Search over biaxial strain in the (010) plane for a chosen minimum direct gap of BaAg2GeSe3S (Cm)

The aim was to find the biaxial strain in the (010) plane at which the minimum direct gap of BaAg2GeSe3S (Cm) reached 0.984 eV, within 0.006 eV. Calculations with r2SCAN in GPAW 26.7.0 were used. Runs were possible only at -1.5, -0.75, 0, +0.75 and +1.5 %.

The first run, at 0 %, gave 0.996 eV.

Too high, but one point did not fix the direction. A second run at +0.75 % gave 1.027 eV.

The result moved away from the target. A run on the other side, at −0.75 %, gave 0.966 eV.

The search ended without a match. Neighbouring settings −0.75 % and 0 % bracketed 0.984 eV, yet both missed the tolerance. 0 % came nearest with 0.996 eV, and a straight line between the two results crossed the target near −0.30 %.